The aim is to find the share of Pt replaced by Ir at which the formation energy of Ni3Pd2Pt3Si4 (Pm) reaches −0.5181 eV/atom, within 0.0040 eV/atom. Calculations with PBE in the unnamed code are used to answer this. Runs can be performed at 0, 33.3, 66.7 and 100 %, and at no settings in between.

The search begins at 0 %, with a result of −0.5966 eV/atom.

The opening run sat at one end of the available settings, and the value it produced was too low. The remaining candidates all lie on one side, so 66.7 % comes next. Its result is −0.5532 eV/atom.

The result moved toward the target without reaching it, and we continue to 100 %, which yields −0.5165 eV/atom.

That value is close enough to the target of −0.5181 eV/atom, and no further runs are needed.

An interpolation between the calculated points places the exact value of −0.5181 eV/atom at about 98.5 %.